# Searching crystals with the Heusler structure for a target density of states near the Fermi level

This page follows a search among 9 crystals with the Heusler structure for a density of states near the Fermi level of 1.2 states/eV per atom, within 0.1 states/eV per atom. Each candidate gets its own PBE calculation in PySCF. We take the structures from an earlier relaxation with PBEsol. The known mean atomic mass of every candidate appears in the following table.

| candidate | mean atomic mass (u) |
|---|---|
| TaNbAl2 | 81.95 |
| Al2CoAg | 55.19 |
| TmInAu2 | 169.42 |
| TaNbSi2 | 82.51 |
| Al2CoAu | 77.47 |
| TmInAg2 | 124.87 |
| TbZn2Ga | 89.85 |
| Al2CoCu | 44.11 |
| TiTaFe2 | 85.13 |

Earlier results for crystals with the Heusler structure suggest a rule of thumb. If the mean atomic mass is higher, the density of states near the Fermi level is mostly higher as well, and this steers the search. We begin with TmInAg2 and obtain a density of states near the Fermi level of 3.3 states/eV per atom. We need a lower result, so we take Al2CoAg, with a lower mean atomic mass of 55.19 u. The calculation gives 0.6 states/eV per atom. A straight line through the last two results puts the target at a mean atomic mass of about 70.67 u. Of the crystals left, Al2CoAu comes nearest, with 77.47 u. It gives 0.6 states/eV per atom. Since the value is too low, we try TbZn2Ga, which has a higher mean atomic mass (89.85 u). It gives 1.2 states/eV per atom. TbZn2Ga gives 1.2 states/eV per atom and so meets the target of 1.2 states/eV per atom.